The task is to find the pressure at which VGaGe2 (R3m) has a lattice parameter c of 28.34 Å. A deviation of 0.03 Å is allowed. Each run uses PBE+D3(BJ) in VASP. Settings in between cannot be run. The allowed settings are 0, 1, 2 and 3 GPa.

At 2 GPa, the first run gives 28.28 Å.

The last result was too low. The next step follows from the fact that pressure usually shortens the lattice parameters. We therefore try 0 GPa. The run gives 28.59 Å.

The runs at 0 GPa and 2 GPa bracket the target. We try 1 GPa, which lies between them. The result is 28.43 Å.

Here the target of 28.34 Å lies between two neighbouring settings, 1 GPa and 2 GPa. Neither of their results is within the tolerance. Of the two, 2 GPa comes closest, at 28.28 Å. Interpolating linearly, the target would be met at about 1.6 GPa.